### LaLuO3 (Pnma): choice of share of La replaced by Y for a target onset of strong absorption

For LaLuO3 (Pnma), the share of La replaced by Y is varied until the onset of strong absorption comes within 0.030 eV of 4.767 eV. All runs use PBEsol in VASP. Runs are available only at 0, 50, 75 and 100 %.

At 0 %, the first result is 4.534 eV. The first run sat at the edge of the available settings. It came out too low. Settings on only one side are left to try. The run with 75 % gives 4.749 eV. This lies close enough to the target of 4.767 eV. The search stops after two runs.